This memo sets out a search for the thickness of a film with (11-20) faces giving CoPdO2 (R-3m) a density of states near the Fermi level of 0.541 states/eV per atom within 0.010 states/eV per atom, using PBE calculations in Quantum ESPRESSO. Calculations can only be run at the following settings: 4.3, 5.7, 7.2 and 8.6 Å.

A first calculation at 5.7 Å yields 0.675 states/eV per atom.

This is too high, and a single run does not show which way to go, so a second run was made at 4.3 Å. It gives 0.877 states/eV per atom.

The last step went the wrong way, so the next run was at 7.2 Å, on the other side. It gives 0.542 states/eV per atom.

The result is within tolerance of the target of 0.541 states/eV per atom, and the search closes here.